The target is a mean nearest-neighbour distance of 2.189 Å for TaN (WC type), with a tolerance of 0.001 Å. We vary the pressure and compute each setting with LDA in SIESTA. The setup permits runs at 0, 3, 6, 9 and 12 GPa. No intermediate or further settings enter the calculation.

Starting at 0 GPa, we find 2.200 Å.

So far the value is too high. We know that pressure usually brings the atoms closer together. The next run therefore uses 6 GPa and returns 2.189 Å.

The result meets the target of 2.189 Å within the tolerance, so the search stops here.